Selecting by electronic permittivity from a set of crystals of space group F-43m

Calculations with PBEsol in VASP 6.6.1, one candidate at a time, are used to find which of 11 crystals of space group F-43m has an electronic permittivity of 6.918, within 0.200.

We start from known values. The band gap of each candidate has been calculated before, and the table shows the results.

| candidate | band gap (eV) |
|---|---|
| LiHfAlPd | 0.831 |
| SrMgFeH6 | 1.420 |
| CsRbSnCl6 | 2.535 |
| CsKPdF6 | 2.286 |
| MgZnFeH6 | 1.921 |
| SiPb6O8 | 2.105 |
| BaMgFeH6 | 1.345 |
| BaZnFeH6 | 1.363 |
| BaSrScTaO6 | 3.068 |
| BaSrMgTeO6 | 2.268 |
| KBaNbSnO6 | 3.190 |

We can be guided by a trend seen before in crystals of space group F-43m: those with a larger band gap mostly have a lower electronic permittivity.

A calculation for BaSrScTaO6 comes first and yields 4.890. This is too low, so we turn to a crystal with a smaller band gap: CsRbSnCl6, with 2.535 eV. It gives 2.968. Contrary to the rule of thumb, CsRbSnCl6 takes us further from the target. Other factors besides the band gap must play a role, and we carry on. Since the value is too low, we look for a smaller band gap. MgZnFeH6, at 1.921 eV, gives 6.960. This is the crystal we were looking for, so the search ends after three runs.